Tuning the work function of ZrTiSe4 (single layer) through the share of Se replaced by Te

The aim of this part is to find the share of Se replaced by Te at which the work function of ZrTiSe4 (single layer) reaches 5.34 eV, to within 0.02 eV, using PBEsol calculations in VASP 6.6.1. Only the settings 0, 12.5, 50 and 75 % were available for the runs.

A first run was made at 50 % and gave 5.05 eV. The result is below the target, but with only one run it is not clear in which direction to change the setting, so I ran a second calculation at 0 %, giving 5.34 eV. This value is sufficiently close to the target, and so no further runs were needed.